### Finding the strain along [100] under uniaxial stress that gives Si3Ge3N8 (Pm) a wanted volume per atom

The aim is to find the strain along [100] under uniaxial stress at which Si3Ge3N8 (Pm) has a volume per atom of 11.22 Å³, to within 0.01 Å³. Runs are made with PET-OMAD-S+D3(BJ) in UPET. Possible runs are restricted to the settings -1.5, -0.75, 0, +0.75 and +1.5 %.

We start at 0 % and obtain 11.26 Å³.

So far the result is too high. From physics we know that stretching a crystal usually gives it more volume. Following that, the next run is at -0.75 %, which gives 11.22 Å³.

That is close enough to the target 11.22 Å³, and the search ends after two runs.